There are 9 crystals of space group C2/m to choose from. We want an effective hole mass of 0.851 mₑ, with a tolerance of 0.050 mₑ. GPAW computes one candidate at a time with GLLB-SC. The structures used here come from a relaxation with rev-vdW-DF2.

Each candidate's band gap was calculated before. The values are listed here.

```json
[
  {"candidate": "MoTeSe", "band gap (eV)": 1.163},
  {"candidate": "GeSn3O4", "band gap (eV)": 2.950},
  {"candidate": "GeSnBi4Se8", "band gap (eV)": 0.705},
  {"candidate": "CdSnI2Br2", "band gap (eV)": 2.645},
  {"candidate": "GeSnSb4Te8", "band gap (eV)": 0.348},
  {"candidate": "CdSnI4", "band gap (eV)": 2.399},
  {"candidate": "GeSnBi4Te8", "band gap (eV)": 0.810},
  {"candidate": "GeSnBi4S8", "band gap (eV)": 1.186},
  {"candidate": "CdSnBr4", "band gap (eV)": 3.509}
]
```

The choice rests on earlier results for crystals of space group C2/m. There, a larger band gap mostly comes with a larger effective hole mass.

1. The first candidate is GeSnBi4Te8. Its effective hole mass comes out as 0.108 mₑ.
2. The result lies below the target. So we move to a larger band gap. CdSnI4, with 2.399 eV, gives 0.876 mₑ.

This crystal is the one we were looking for. The search ends.